To find a crystal with a minimum direct gap of 2.96 eV within 0.10 eV among 12 crystals that contain aluminium, candidates are calculated one after another with r2SCAN+rVV10 in VASP. The calculations rest on structures relaxed earlier with PBEsol. The table gives the known mean atomic mass of every candidate.

```json
[
  {"candidate": "AlInO3", "structure": "P6_3/mmc", "mean atomic mass (u)": 38.0},
  {"candidate": "AlIn3Sb4", "structure": "I-42m", "mean atomic mass (u)": 107.3},
  {"candidate": "InAlN2", "structure": "R-3m", "mean atomic mass (u)": 42.5},
  {"candidate": "Al6As2PN3", "structure": "Cm", "mean atomic mass (u)": 32.1},
  {"candidate": "Al2Fe", "structure": "I4/mmm", "mean atomic mass (u)": 36.6},
  {"candidate": "ScAlGaN3", "structure": "P3m1", "mean atomic mass (u)": 30.6},
  {"candidate": "AlBN2", "structure": "Pmn2_1", "mean atomic mass (u)": 16.5},
  {"candidate": "AlGaInAs3", "structure": "P3m1", "mean atomic mass (u)": 72.7},
  {"candidate": "AlGa5Sb6", "structure": "P3m1", "mean atomic mass (u)": 92.2},
  {"candidate": "Sc5Al2N7", "structure": "C2/m", "mean atomic mass (u)": 26.9},
  {"candidate": "TaAlGe2O6", "structure": "Fm-3m", "mean atomic mass (u)": 44.9},
  {"candidate": "Al4GaSb5", "structure": "Imm2", "mean atomic mass (u)": 78.6}
]
```

The choice is guided by earlier results for crystals that contain aluminium: in these, a higher mean atomic mass mostly comes with a smaller minimum direct gap.

For AlInO3, the first candidate, the result is 3.27 eV. With the result above the target, the search moves to a higher mean atomic mass and takes TaAlGe2O6 (44.9 u), which gives 2.36 eV. Joining the last two points by a straight line gives about 40.4 u as the mean atomic mass for the target. Among those left, InAlN2 at 42.5 u is nearest, with a result of 2.92 eV. This is the crystal that matches 2.96 eV, found after three runs.